One at a time, 10 crystals that contain zinc are examined with PET-OMAD-S in UPET 0.3.1 to find a crystal whose mean nearest-neighbour distance comes to 2.61 Å, within 0.03 Å. For each candidate, the mean atomic mass is available in advance, as shown here.

| candidate | structure | mean atomic mass (u) |
|---|---|---|
| ZnGeAs2 | R3m | 72 |
| MgZnHg2Te2Se2 | Pmm2 | 113 |
| Mg2Zn2CdO5 | R3m | 37 |
| CaZnW2O8 | P2 | 50 |
| Zn3CdO4 | Cm | 47 |
| MgZnO2 | Pmn2_1 | 30 |
| Mg3Zn2HgSe2S4 | Cm | 58 |
| Ba2ZnMoO6 | Fm-3m | 53 |
| ZnAgPt6 | P4/mmm | 168 |
| CaZn5 | P6/mmm | 61 |

Earlier results for crystals that contain zinc show that those with a higher mean atomic mass mostly also have a larger mean nearest-neighbour distance, and this guides the choice among the candidates.

The first calculation, for CaZnW2O8, yields 1.89 Å. With the value below the target, ZnAgPt6 is chosen for its higher mean atomic mass of 168 u. Its result is 2.73 Å. Too high, then. Moving to a lower mean atomic mass leads to MgZnHg2Te2Se2 (113 u), for which the calculation returns 2.61 Å. This crystal is therefore the one sought, and the search ends here.